The density of states near the Fermi level is to be 0.510 states/eV per atom, within 0.006 states/eV per atom, for one of 10 crystals of space group C222. Candidates are calculated singly with r2SCAN, using VASP. Structural relaxation had been carried out beforehand with PBEsol. For every candidate the mean atomic mass is known in advance:

\begin{tabular}{lr}
\hline
candidate & mean atomic mass (u) \\
\hline
In8CdAu & 122.8 \\
Ti2NbO6 & 31.6 \\
Ta2WSi6 & 79.4 \\
CdNiBi8 & 184.3 \\
CdNiSn8 & 112.1 \\
Ga4CdNiBi4 & 128.6 \\
CdNiPb8 & 182.9 \\
AuSn8Sb & 126.8 \\
AuPdSn8 & 125.3 \\
CdNiGe8 & 75.2 \\
\hline
\end{tabular}

We are guided by earlier results for crystals of space group C222: where the mean atomic mass is higher, the density of states near the Fermi level is mostly higher as well.

The calculation for CdNiSn8, taken first, gives 0.446 states/eV per atom. Below target, so the next candidate has a higher mean atomic mass. This is AuSn8Sb, at 126.8 u, giving 0.448 states/eV per atom. Since the value falls short of the target, we choose a higher mean atomic mass: CdNiPb8 (182.9 u), which gives 0.501 states/eV per atom. Too low, so CdNiBi8 is tried next, with its higher mean atomic mass of 184.3 u. Result: 0.513 states/eV per atom. The result agrees with the target of 0.510 states/eV per atom within the tolerance, so this is the crystal sought.